The target is a Debye temperature of 344.04 K, within 10.00 K. The candidates are 14 crystals that contain nickel. Each run uses r2SCAN in the unnamed code on one candidate.

Previous calculations provide the mean nearest-neighbour distance of all candidates. The table below lists them.

```
candidate	mean nearest-neighbour distance (Å)
Ni2Ir7 (P-31m)	2.632
Mg2Ni3B (R-3m)	2.315
NiGe (NiAs type)	2.414
Co7Ni2 (P-31m)	2.461
NiPt3Si4 (Pm)	2.370
ThNi2 (cubic Laves)	2.720
Al2NiRh (P4/mmm)	2.516
Ti2NiW (P4/mmm)	2.664
Al4NiRu3 (Im-3m)	2.559
NiRuSi4 (P4/mmm)	2.352
ThAl8Ni4 (I4/mmm)	2.593
Sr2TiTaNi2As4 (C222)	2.645
CoNiSn2 (P4/mmm)	2.703
MnNiF6 (R-3)	1.836
```

For crystals that contain nickel, earlier results link mean nearest-neighbour distance and Debye temperature. A higher value of one mostly comes with a lower value of the other. The choice of candidates follows this.

1. The search starts with NiPt3Si4. The result is 378.09 K.
2. This is above the target. The next crystal is NiGe, whose mean nearest-neighbour distance of 2.414 Å is larger. It gives 371.64 K.
3. This result is too high. A crystal with a larger mean nearest-neighbour distance is therefore next. This is Co7Ni2, with a mean nearest-neighbour distance of 2.461 Å. It gives 494.87 K.
4. Contrary to the rule of thumb, Co7Ni2 moved the result away from the target. Other factors besides the mean nearest-neighbour distance play a part. The search goes on from here. Because the result is too high, we move to a larger mean nearest-neighbour distance and choose ThNi2 (2.720 Å). Its result is 253.85 K.
5. The straight line through the last two results points to a mean nearest-neighbour distance of about 2.623 Å. The next candidate is Ni2Ir7, at 2.632 Å. Its value is 423.40 K.
6. The last two results define a straight line. It reaches the target at a mean nearest-neighbour distance of about 2.673 Å. Ti2NiW is nearest among those left, at 2.664 Å, and it gives 338.71 K.

This value is close enough to the target. No further crystal is checked.